ZnS (zinc blende): setting the in-plane stress through the choice of biaxial strain in the (001) plane

I searched for the biaxial strain in the (001) plane that gives ZnS (zinc blende) an in-plane stress of 0.891 GPa, accepting a deviation of 0.090 GPa. All runs used PBEsol with GPAW 26.7.0. Calculations can only be run at the following settings: -1, -0.5, +0.5 and +1 %.

At -0.5 %, the calculation gives -0.475 GPa. At this point the result is too low. It is known that more stretching needs more tensile stress, so the search moves to +1 %. This gives 0.905 GPa. That is close enough to the target of 0.891 GPa, and the search concludes after two runs.